For Mo (bcc), the pressure is sought at which the lattice parameter a equals 3.09 Å within a tolerance of 0.01 Å. The lattice parameter a is calculated with TPSS using VASP 6.6.1. Calculations are available only at 0, 5, 10 and 20 GPa.

At 10 GPa, the starting point, the calculation gives 3.12 Å. The value obtained so far is too high. Since pressure usually shortens the lattice parameters, the next setting is 20 GPa, which gives 3.09 Å. With this result inside the tolerance, the search is complete after two runs.